## Determination of the pressure at which CuO2 (Cmcm) attains a prescribed volume per atom

At which pressure does the volume per atom of CuO2 (Cmcm) come to 8.7 Å³, within 0.1 Å³? Calculations with PBE+D3(BJ), carried out in VASP, are used to answer this. A run may be performed at each of the settings 0, 5, 10 and 20 GPa, but at no other setting.

Starting at 0 GPa, the calculation gives 9.4 Å³. With the value too high, the choice of the next setting follows from physics: pressure lowers the volume per atom. The run at 10 GPa gives 8.8 Å³. This lies within the tolerance of the target value, and no further runs are needed.